Sought here is the biaxial strain in the (0001) plane at which Ca2P (R-3m) attains a Fermi velocity of 2.846 ×10⁵ m/s, within 0.009 ×10⁵ m/s, as calculated with LDA in CP2K. For this search, the permitted settings are -1.5, -1, -0.5 and 0 % and no others.

The search begins at -1.5 %, which gives 2.966 ×10⁵ m/s. Because the opening run already used the outermost setting and came out too high, the search could move in one direction only. The next run used -1 %, with the result 2.904 ×10⁵ m/s. Drawing a straight line through the last two results puts the target near -0.53 %, so the next run is at -0.5 %. It gives 2.843 ×10⁵ m/s. With this, the search is complete after three runs.